# Finding the pressure that gives SrTiSi2 (Pmc2_1) a chosen mean nearest-neighbour distance

For SrTiSi2 (Pmc2_1), the mean nearest-neighbour distance should reach 2.600 Å, within 0.004 Å. The pressure needed is found with PBE in CP2K 2026.2. Calculations are available only at 0, 2, 4 and 8 GPa.

The search starts at 0 GPa, which gives 2.644 Å.

4 GPa comes next and gives 2.600 Å. It was chosen because the value so far is too high and pressure usually brings the atoms closer together.

The result is within the tolerance, and no further run is needed.